The task is to pick, from 9 crystals that contain tellurium, a crystal with a density of 5.567 g/cm³ within 0.100 g/cm³. We calculate the density with PBE+D4 in CP2K, one candidate at a time. We already know the mean atomic mass of every candidate, as the table below shows.

| candidate | mean atomic mass (u) |
|---|---|
| HgTe (zinc blende) | 164.1 |
| As2Te2Se (R-3m) | 96.8 |
| Mg4ZnCd3Te8 (R3m) | 95.0 |
| GaTlTeSe (R3m) | 120.2 |
| GaTe (P-6m2) | 98.7 |
| Na4SrTe2F2 (P4/mmm) | 52.5 |
| MgZn3CdTe5 (R3m) | 97.1 |
| Bi2Te2Se (R-3m) | 150.4 |
| Zn5HgTe4Se2 (P3m1) | 99.7 |

Earlier results for crystals that contain tellurium show that those with a higher mean atomic mass mostly have a higher density. This guides the choice of the next candidate.

We begin with Zn5HgTe4Se2, which gives 5.993 g/cm³.

The result is too high. Following the rule of thumb, we pick Mg4ZnCd3Te8, which has a lower mean atomic mass of 95.0 u, and obtain 4.724 g/cm³.

The value lies below the target, so the next candidate should have a higher mean atomic mass. We choose GaTe (98.7 u) and obtain 5.519 g/cm³.

The result agrees with 5.567 g/cm³ within the tolerance, so this is the crystal that was sought.